This brief searches 16 crystals of space group P4/mmm for a mean nearest-neighbour distance of 2.454 Å within 0.030 Å. Candidates are calculated one by one with PET-OMat-S in UPET. Known values of mean atomic mass for all candidates are as follows.

```
candidate   mean atomic mass (u)
Co2SiGe                    54.65
Ti2AlMo                    54.67
Lu6AlGaC2                 117.05
LiCdPd6                    94.73
CoAu                      127.95
TaNbRh6                   111.41
Al4CoNi2Ag                 49.01
SrNb2O6                    41.05
Ni3PtSi4                   60.44
Ti2CoW                     84.63
GaAlAs2                    61.64
ZnPbS2                     84.17
MnPd2Sb                    97.38
LiCu4Bi2P                  88.76
Ba2TiMnO6                  47.35
Cs2SnPbBr6                107.12
```

Among crystals of space group P4/mmm, a higher mean atomic mass has mostly gone with a larger mean nearest-neighbour distance in earlier results. The choice follows this.

A first calculation, for Ti2CoW, gives 2.651 Å. Too high, so the search moves to a lower mean atomic mass and takes GaAlAs2, with 61.64 u. The result is 2.672 Å. Against the rule of thumb, GaAlAs2 lands further from the target. The mean atomic mass alone does not decide the outcome, and the search goes on. As the value is above the target, SrNb2O6 is chosen next for its lower mean atomic mass of 41.05 u. It yields 2.078 Å. By a linear estimate, the target corresponds to a mean atomic mass of about 54.08 u. Of the remaining candidates, Co2SiGe is closest at 54.65 u. Its result is 2.474 Å. The search ends with this crystal, which meets the target after four runs.